### Screening crystals that contain zinc for a target effective hole mass

Which of 10 crystals that contain zinc has an effective hole mass of 0.43 mₑ, within 0.04 mₑ? We calculated the effective hole mass with r2SCAN+D3(BJ) in the unnamed plane-wave code, one candidate at a time. The following table gives the band gap of the candidates, taken from earlier calculations.

| candidate | structure | band gap (eV) |
|---|---|---|
| ZnGe2H6 | P2_1/c | 2.849 |
| ZnAl2SiO6 | I4/m | 2.567 |
| ZnP2 | Pna2_1 | 1.637 |
| ZnAg2SiS4 | Pmn2_1 | 1.912 |
| ZrTiZn2O6 | C2/m | 2.660 |
| ZnSe | zinc blende | 1.939 |
| ZnSnAsP | Cc | 0.840 |
| ZnCd3Te2Se2 | Cmm2 | 1.032 |
| ZnAl3GaCdO8 | R3m | 3.593 |
| Zn3AlInO6 | R3m | 1.896 |

For crystals that contain zinc, earlier results indicate that the effective hole mass is mostly larger where the band gap is larger. The search made use of this relation.

We began with ZnAl3GaCdO8, for which the effective hole mass is 1.09 mₑ. To lower the result, we selected a crystal with a smaller band gap: ZnAl2SiO6, at 2.567 eV. Its calculation yields 1.71 mₑ. The result for ZnAl2SiO6 runs counter to the rule of thumb, and the band gap therefore cannot be the only consideration. With the value above the target, the search moved to ZnSnAsP, a crystal with a smaller band gap (0.840 eV), which gives 0.16 mₑ. Fitting a straight line to the last two points, the target corresponds to a band gap near 1.141 eV. ZnCd3Te2Se2, at 1.032 eV, is the nearest candidate left and yields 0.23 mₑ. Linear estimation from the two most recent results points to a band gap of about 1.581 eV. Among the remaining crystals, ZnP2, with 1.637 eV, is closest and gave 0.41 mₑ. Thus ZnP2, with a result of 0.41 mₑ, fulfils the target of 0.43 mₑ.